Which of 10 crystals that contain selenium has a band gap of 1.5 eV, within 0.1 eV? The band gap is calculated with r2SCAN+D4 in VASP, one candidate at a time. Before these calculations, the structures had already been relaxed with r2SCAN.

We already know the mean atomic mass of all candidates. Here it is:

| candidate | mean atomic mass (u) |
|---|---|
| In5AuSe8 (F-43m) | 100.20 |
| Cd4Sb2Se (P-6m2) | 110.30 |
| Cd3TeSe2 (P6_3mc) | 103.80 |
| Zn3Se2S (P-3m1) | 64.36 |
| ZnCd2SeS2 (I-4m2) | 72.22 |
| Al2GaCd3As3Se3 (Cm) | 76.88 |
| Mg3Se2S (P-3m1) | 43.82 |
| ZnCd3Se4 (P2_1) | 89.81 |
| MgHg7Se2S6 (P3m1) | 111.17 |
| Hg3Te2Se (C222) | 155.99 |

For crystals that contain selenium, the mean atomic mass and the band gap tend to move in opposite directions. Earlier results show that a higher mean atomic mass mostly means a smaller band gap. The search follows that hint.

The first calculation is for ZnCd3Se4. It yields 1.2 eV.

The result falls short. We turn to a crystal with a lower mean atomic mass: Al2GaCd3As3Se3, at 76.88 u. Its result is 1.3 eV.

The last two results define a straight line. It reaches the target at a mean atomic mass of roughly 51.02 u. Mg3Se2S, at 43.82 u, is the nearest candidate left, and it gives 2.5 eV.

A straight line through the last two results puts the target at a mean atomic mass of about 71.37 u. Of the candidates left, ZnCd2SeS2 comes nearest, at 72.22 u. It gives 1.5 eV.

This crystal matches 1.5 eV closely enough. The search is over.